Candidates are taken from 12 crystals that contain indium and calculated one by one with MACE at the MACE-MPA-0 level, until one has a bulk modulus within 6.00 GPa of 166.31 GPa.

Table: mean nearest-neighbour distance per candidate, from earlier calculations.

| candidate | structure | mean nearest-neighbour distance (Å) |
|---|---|---|
| ScIn3Fe2S8 | R-3m | 2.41 |
| YSc2InN4 | Pmmm | 2.31 |
| Ca3In3CdPb | R-3m | 3.36 |
| Sc2AlInO6 | P-6m2 | 2.02 |
| Mn6InAuC2 | P4/mmm | 2.15 |
| InCuSn2 | P4/mmm | 3.19 |
| InTe | Pnnm | 2.87 |
| ScAl2InN4 | P2/m | 2.13 |
| MnIn2AgSeS3 | Cm | 2.48 |
| Na2CrInO4 | C2/m | 2.17 |
| InB2P3 | Imm2 | 2.09 |
| ScIn2N3 | P-3m1 | 2.31 |

Trend used for selection, valid for crystals that contain indium: a larger mean nearest-neighbour distance usually goes with a lower bulk modulus, according to earlier results.

For Ca3In3CdPb, the first candidate, the calculation gives 28.56 GPa. Too low. Next candidate with a smaller mean nearest-neighbour distance: ScIn3Fe2S8 (2.41 Å), result 75.49 GPa. The value is too low. Sc2AlInO6, whose mean nearest-neighbour distance is smaller at 2.02 Å, is calculated next and gives 163.68 GPa. This crystal fits the search, which ends after three runs.